Finding the biaxial strain in the (001) plane that gives Sr2RuS2O2 (Imm2) a target mean nearest-neighbour distance

We want to find the biaxial strain in the (001) plane at which Sr2RuS2O2 (Imm2) has a mean nearest-neighbour distance of 2.3154 Å, give or take 0.0008 Å. The runs use r2SCAN in VASP. You can choose from -1, 0, +1 and +2 %. Other settings cannot be run.

At 0 %, the first calculation comes out at 2.3102 Å. Running +2 % next gives 2.3175 Å. This setting was chosen because the value was too low and stretching a crystal usually moves its atoms apart. A straight line through the last two runs reaches the target at about +1.4 %. The nearest available setting is +1 %, which gives 2.3137 Å. The closest result is 2.3137 Å, from +1 %, but it is still outside the tolerance. The target 2.3154 Å lies between the results for the neighbouring settings +1 % and +2 %, and a linear estimate places it at about +1.4 %.